This report tracks a search for the biaxial strain in the (001) plane that brings the strain normal to the plane of AlGa2As3 (Imm2) to −0.722 % within 0.100 %, using PET-OMAD-S in UPET 0.3.1. The available settings are limited to -1.5, -0.75, +0.75 and +1.5 %.

The first run, at −1.5 %, gives 1.472 %.

So far the result is too high, and a crystal that is stretched in a plane usually gets thinner across it. The search therefore moves to −0.75 %, giving 0.742 %.

The last two runs, joined by a straight line, point to about +0.75 %. The nearest setting available is +0.75 %, which gives −0.748 %.

That lies within tolerance of the target of −0.722 %. The search ends after three runs.